### Target volume per atom of W4Mo3 (C2/m): scan in strain along [001] under uniaxial stress

Target: volume per atom of W4Mo3 (C2/m) equal to 15.53 Å³ (tolerance 0.01 Å³). Varied: strain along [001] under uniaxial stress. Method: PBEsol, VASP. Runs exist for -0.75, 0, +0.75 and +1.5 % only. Other settings are not covered.

A first calculation at 0 % gives 15.57 Å³.

The current value is too high. Since stretching a crystal usually gives it more volume, the next setting is -0.75 %, which gives 15.53 Å³.

This is within the tolerance, and the search ends.